The question is at which strain along [0001] under uniaxial stress the transverse strain of In2AsN (R3m) reaches -0.65 %, to within 0.06 %. Calculations with MACE 0.3.16 at the MACE-MPA-0 level are used to answer it. Calculations are, however, available only at -2, -1, +1 and +2 %, so the answer must be drawn from these settings alone.

The calculation at -1 % returns 0.31 %.

It is known that a crystal that is stretched in one direction usually shrinks across it. As the result obtained so far is too high, the search moves accordingly to +2 %, where the value is -0.63 %.

With the target met to within the tolerance, nothing further is required.